At what share of K replaced by Rb does the entropy at 298 K of KF (rock salt) reach 36.4 J/(K·mol of atoms), within 0.3 J/(K·mol of atoms)? Calculations with PET-OMAD-S in UPET are used to answer this. The settings open to calculation are restricted to 0, 25, 50, 75 and 100 %.

A first run at 50 % gives 38.2 J/(K·mol of atoms). Since the result is too high and its trend with the setting is not yet known, a further run follows at 25 %, with 36.3 J/(K·mol of atoms). With 36.3 J/(K·mol of atoms) at 25 %, the result is within tolerance, and the search ends after two runs.